Which of 12 crystals of three elements has a Debye temperature of 330 K, within 20 K? The Debye temperature is calculated with r2SCAN in the unnamed code, one candidate at a time.

The candidates and their known mean atomic masses are:

| candidate | structure | mean atomic mass (u) |
|---|---|---|
| Ca3SiN | Pm-3m | 32.5 |
| Ta2AlCu | P4/mmm | 113.1 |
| ZnGeP2 | P-4m2 | 50.0 |
| TaAgPt3 | Cm | 174.8 |
| Sc3AlN4 | C2/m | 27.2 |
| TaCuW2 | P4mm | 153.0 |
| CsRb3F4 | Pm-3m | 58.2 |
| W3MoO12 | Im-3m | 52.5 |
| Sc3HfN4 | Pm-3m | 46.2 |
| SiPbC2 | P3m1 | 64.8 |
| ScIn3N4 | P3m1 | 55.7 |
| CuIr2W | P4/mmm | 158.0 |

Earlier results for crystals of three elements show that those with a higher mean atomic mass mostly have a lower Debye temperature. This trend guided the choice of candidates. Ca3SiN comes first and gives a Debye temperature of 487 K. The result exceeds the target. SiPbC2, whose mean atomic mass is higher at 64.8 u, follows and gives 488 K. With SiPbC2, the result moves the wrong way despite the rule of thumb, so the mean atomic mass does not explain everything. The search proceeds. Since the value is above the target, Ta2AlCu is chosen for its higher mean atomic mass of 113.1 u. Its result is 331 K. This crystal satisfies the target, and no further candidates are needed.